We searched 13 crystals of space group R3m for one with a degree of spin polarisation near the Fermi level of 19.06 %, within 4.00 %, computing the degree of spin polarisation near the Fermi level of each candidate in turn with PBE in the unnamed code. For each candidate the volume per atom is already known from earlier calculations:

| candidate | volume per atom (Å³) |
|---|---|
| ZnNiIN | 17.781 |
| VBiO3 | 12.956 |
| Nb4CrCN4 | 10.534 |
| Fe2Co3Pt3 | 13.327 |
| Co3Ni2Pd2 | 12.375 |
| Mg2CoGeO4 | 10.506 |
| Mg2ZnCuO4 | 9.799 |
| RuBiO3 | 13.467 |
| Co4Ni2Rh | 11.552 |
| MnGaInO4 | 12.507 |
| CrCd2FePt2 | 20.007 |
| GaInFeO4 | 12.251 |
| Fe2Co2Ni | 11.281 |

In earlier results for crystals of space group R3m, the degree of spin polarisation near the Fermi level was mostly lower where the volume per atom was larger. The search uses this as a guide.

A first calculation for Co4Ni2Rh yields a degree of spin polarisation near the Fermi level of 62.80 %.

The result exceeds the target, so the next choice was RuBiO3, with its larger volume per atom of 13.467 Å³. It gives 48.10 %.

Joining the last two results by a straight line suggests a volume per atom of roughly 17.250 Å³. The closest remaining candidate is ZnNiIN, at 17.781 Å³, which yields 40.67 %.

This is too high, so we turned to a crystal with a larger volume per atom: CrCd2FePt2, whose volume per atom is 20.007 Å³, gives 10.61 %.

Taken together, the results so far and the rule guiding the search place the wanted crystal at a volume per atom between 17.781 Å³ and 20.007 Å³, but none of the remaining untried candidates falls in that range. The closest result was that of CrCd2FePt2, at 10.61 %, so the search ends here after four runs without a match.